### Screening of crystals that contain zinc for a target band gap

Which of 8 crystals that contain zinc has a band gap of 0.6 eV, to within 0.1 eV, is determined by calculating one candidate after another with PBEsol in Quantum ESPRESSO.

Known values of the mean atomic mass are collected for every candidate in the table below.

| candidate | structure | mean atomic mass (u) |
|---|---|---|
| Zn2Cd3Se2S3 | R3m | 72.2 |
| NaZn2 | P6/mmm | 51.2 |
| Mg3ZnO4 | C2/c | 25.3 |
| ZnBe2Cl6 | C222 | 32.9 |
| ZnAl4Ag2Pd | Amm2 | 61.9 |
| Mg5Zn2S7 | Immm | 34.1 |
| Zn5CdSe2S4 | Cm | 60.5 |
| Mg2ZnHgTe2S2 | Cm | 79.2 |

For crystals that contain zinc, a higher mean atomic mass has been found in earlier results to go mostly with a smaller band gap, and the selection was guided accordingly.

For ZnAl4Ag2Pd, the first candidate, the band gap is calculated to be 0.0 eV.

A crystal with a lower mean atomic mass is required because the result lies below the target. NaZn2, with a mean atomic mass of 51.2 u, is calculated next and gives 0.0 eV.

Since the value is too low, the search moves to a lower mean atomic mass. For Mg5Zn2S7, with 34.1 u, 0.9 eV is obtained.

The search for a crystal with 0.6 eV was ended after three runs. The results indicate that such a crystal should have a mean atomic mass between 34.1 u and 51.2 u, yet the untried candidates all lie outside this range. The closest result is that of Mg5Zn2S7, 0.9 eV.